At which biaxial strain in the (001) plane does the volume per atom of Ga2O3 (C2/m) reach 10.412 Å³, within 0.030 Å³? Runs with PBEsol in VASP 6.6.1 answer this. The available settings are -1.2, 0, +1.2 and +2.4 %. No other setting can be run.

The search begins at 0 %, with a result of 10.579 Å³.
It is known that stretching a crystal usually gives it more volume. Because the current value is too high, the next run used -1.2 % and obtained 10.410 Å³.
That result is within the tolerance, and the search stops after two runs.
Between the runs, interpolation puts exactly 10.412 Å³ at about -1.19 %.